# Tuning the minimum direct gap of SiGe5N8 (Pm) by biaxial strain in the (001) plane

The aim here is to find the biaxial strain in the (001) plane at which the minimum direct gap of SiGe5N8 (Pm) reaches 2.94 eV, within 0.02 eV. The calculations use r2SCAN in VASP 6.6.1. Calculations were possible only at -1.5, -0.75, 0, +0.75 and +1.5 %.

Starting with −0.75 %, we get 3.09 eV. This is too high, but a single point does not show the direction, so we make a second run at −1.5 %. The result is 3.14 eV.

Drawing a straight line through the last two results, we expect the target at about +1.50 %. The nearest setting we can use is +1.5 %. It gives 2.84 eV. Going by a straight line through the last two runs, the target lies at about +0.50 %. So the next run is at +0.75 %, the nearest possible setting, which gives 2.93 eV. Since the result now agrees with the target within the tolerance, no further runs are needed.